### Search for a target density of states near the Fermi level among films with (010) faces

Out of 9 films with (010) faces, the search looks for one with a density of states near the Fermi level of 0.37 states/eV per atom ± 0.02 states/eV per atom. Each candidate is calculated in turn with PBEsol in the unnamed code.

For reference, the mean nearest-neighbour distances of the candidates, taken from earlier calculations, are as follows.

| candidate | crystal structure | film | mean nearest-neighbour distance (Å) |
|---|---|---|---|
| HfVO4(010) | Cmmm | 9.9 Å | 1.93 |
| CoPtSi2(010) | – | 12 Å, Pt at the surface | 2.28 |
| CrIn2TeO8(010) | Cmmm | 6.9 Å | 1.96 |
| Ti3CrN4(010) | C2/m | 5.9 Å | 1.97 |
| Ta2NbTe6(010) | C2/m | 3.6 Å | 2.66 |
| Hf2Ti2NbN5(010) | Imm2 | 6.6 Å | 2.11 |
| La2Al2GaAs(010) | Imm2 | 4.3 Å | 2.68 |
| ZrTiSi2(010) | Pmn2_1 | 6.7 Å | 2.48 |
| Ti3SeS2(010) | Cm | 9.8 Å | 2.42 |

Among films with (010) faces, a larger mean nearest-neighbour distance has mostly gone with a higher density of states near the Fermi level in earlier results, and the search uses this as a guide. The first calculation, for Ta2NbTe6(010), yields 0.83 states/eV per atom. As the result exceeds the target, the next candidate should have a smaller mean nearest-neighbour distance. Ti3CrN4(010), with 1.97 Å, yields 0.47 states/eV per atom. To bring the result down, a crystal with a smaller mean nearest-neighbour distance is chosen, namely HfVO4(010) at 1.93 Å, and it yields 0.38 states/eV per atom. This crystal is the one that was sought, and the search ends here.